Locating a target maximum zone-centre phonon frequency without LO shift among crystals that contain chromium

For a set of 13 crystals that contain chromium, a candidate with a maximum zone-centre phonon frequency without LO shift of 414.6 cm⁻¹, within 20.0 cm⁻¹, was sought. The calculations were performed with UPET and PET-OMat-S, one candidate at a time. The mean nearest-neighbour distance of each candidate, as known from earlier calculations, is listed in the following table.

| candidate | structure | mean nearest-neighbour distance (Å) |
|---|---|---|
| CrCo3 | R-3m | 2.4829 |
| Cr2Cu2AsP | P4mm | 2.3795 |
| Ti4NbCrN6 | P-3m1 | 2.1166 |
| Cr2MoSn6 | C222 | 2.9155 |
| CrMoSi2 | P2_1 | 2.3876 |
| ZrCrN2 | P4/mmm | 2.1983 |
| Zr4NbCrN6 | P-3m1 | 2.2301 |
| Ti2CrPt | Heusler | 2.6757 |
| NbCrO4 | Cmmm | 2.0087 |
| CrFeCo4Ge2 | R-3m | 2.4681 |
| Cr3CN2 | Immm | 2.0350 |
| MnCrSeS | P3m1 | 2.5100 |
| CrGa4 | Immm | 2.4943 |

Among crystals that contain chromium, a larger mean nearest-neighbour distance has been found in earlier results to go mostly with a lower maximum zone-centre phonon frequency without LO shift, and the selection was guided accordingly. For CrFeCo4Ge2, the first candidate, the maximum zone-centre phonon frequency without LO shift was calculated as 265.8 cm⁻¹. The value being below the target, the next candidate was Zr4NbCrN6, which has a smaller mean nearest-neighbour distance (2.2301 Å). It gave 522.1 cm⁻¹. According to a linear estimate, the target corresponded to a mean nearest-neighbour distance of about 2.3299 Å. The next candidate was Cr2Cu2AsP (2.3795 Å), which gave 354.5 cm⁻¹. The search did not yield the wanted crystal. According to the rule followed and the results collected, its mean nearest-neighbour distance should lie between 2.2301 Å and 2.3795 Å. No candidate that remains untried has a mean nearest-neighbour distance in this interval. The closest result was obtained for Cr2Cu2AsP, for which 354.5 cm⁻¹ was computed.